To find the biaxial strain in the (001) plane at which Si3SnO8 (Immm) attains a band gap of 3.72 eV, within 0.04 eV, we performed a series of PBEsol calculations with GPAW 26.7.0. The geometries underlying these results were relaxed with PBE in a preceding step. Since runs are possible only at -3, -2, -1 and 0 %, the answer is restricted to these values.

The first calculation, at 0 %, gives 3.22 eV. The opening run used an extreme setting and fell short of the target. This left settings on only one side to test, so -1 % was tried next and yielded 3.48 eV. From a linear estimate through the previous two runs, the target should lie at about -1.9 %. The closest setting that can be used is -2 %, and it gives 3.72 eV. This is close enough to the target of 3.72 eV to fall within the tolerance, which ended the search.